Using PBEsol as run in the unnamed code, calculations are performed for CsErSe4 (P4/nbm) at several values of the strain along [001] under uniaxial stress until its transverse strain lies within 0.03 % of 0.21 %. For this question, the available settings are -1.6, -0.8, +0.8 and +1.6 %. Runs at any setting in between cannot be made.

The search begins at +0.8 %, where the result is −0.14 %. So far the value is too low. Since a crystal that is stretched in one direction usually shrinks across it, the next setting should lie on the side that corrects this, and −1.6 % was chosen. It gave 0.30 %. By a linear estimate from the two most recent runs, the target lies at about −1.11 %. The calculation at the nearest available setting, −0.8 %, gives 0.15 %. No available setting meets the target. The neighbouring settings −1.6 % and −0.8 % give results on either side of 0.21 %, but both lie outside the tolerance. Of the two, −0.8 % comes closer, with 0.15 %, and a linear interpolation between them places the target at about −1.12 %.

Each of the runs mentioned above is listed in the table that follows, in the order of calculation.

| strain (%) | transverse strain (%) |
|---|---|
| 0.8 | −0.14 |
| −1.6 | 0.30 |
| −0.8 | 0.15 |